Among 11 films with (101) faces, we look for a net spin moment per atom of 1.360 μB within 0.040 μB, computing each candidate with PBE in GPAW. For each candidate, the mean nearest-neighbour distance is known from earlier calculations. The table lists these values.

```
candidate       crystal structure                    film  mean nearest-neighbour distance (Å)
Ga2NiSe4(101)               I-42m                   4.9 Å                                2.359
Mn2GaHg(101)                    –  9 Å, Hg at the surface                                2.641
SrFe2BiAs(101)                  –  8 Å, Bi at the surface                                2.569
LaMn2Si2(101)              I4/mmm                   3.8 Å                                2.499
CsMn2P2(101)               I4/mmm                   7.4 Å                                2.514
Ce2TeO2(101)               I4/mmm                   3.9 Å                                2.397
Co2B(101)                  I4/mcm                   8.1 Å                                2.068
MnGa(101)                  P4/mmm                  10.9 Å                                2.634
KFe2As2(101)               I4/mmm                   3.6 Å                                2.544
Mn2AlGa(101)                    –  9 Å, Al at the surface                                2.623
CaCo2As2(101)              I4/mmm                   7.5 Å                                2.410
```

Among films with (101) faces, a larger mean nearest-neighbour distance mostly goes with a larger net spin moment per atom, according to earlier results. We use this to pick the next candidate. We begin with SrFe2BiAs(101) and find 0.833 μB. Too low. Next comes Mn2GaHg(101), with a larger mean nearest-neighbour distance of 2.641 Å. We obtain 1.554 μB. A straight line through the last two results puts the target at a mean nearest-neighbour distance of about 2.622 Å. Among the remaining candidates Mn2AlGa(101) comes nearest (2.623 Å), and it gives 1.354 μB. We accept Mn2AlGa(101), which gives 1.354 μB and thus meets the target after three runs.